Locating a crystal with a specified mean nearest-neighbour distance among crystals that contain arsenic

To find a crystal among 12 crystals that contain arsenic with a mean nearest-neighbour distance of 2.77 Å, within 0.01 Å, the candidates were calculated one by one with PBE+D3(BJ), using CP2K. The search made use of the mean atomic mass, known for every candidate, as listed in the following table.

```
candidate    structure  mean atomic mass (u)
Ga4Sb3As          Amm2                  89.9
Al3In2SbAs4         Cm                  73.2
Li4SiSnAs4        Amm2                  47.4
Hg2AsBr           P3m1                 139.0
In5AsP3N            Cc                  75.6
Mg3SbAs           C2/m                  53.9
Al3In5As4P4         Cm                  67.4
Ga2SbAs          P-4m2                  84.0
AlInAsP           Pmm2                  61.9
Al5AsP4           Imm2                  33.4
Ga4SbAs2P        I-42m                  72.7
GaSb2AsP2        I-4m2                  75.0
```

Earlier results for crystals that contain arsenic showed that those with a higher mean atomic mass mostly had a larger mean nearest-neighbour distance, and this guided the choice of candidates.

For the first candidate, Ga4SbAs2P, the calculation gave a mean nearest-neighbour distance of 2.43 Å. The result was too low. A candidate with a higher mean atomic mass was therefore chosen, Hg2AsBr at 139.0 u, and it gave 2.77 Å. It was thus the crystal the search had aimed at, and no further candidates were examined.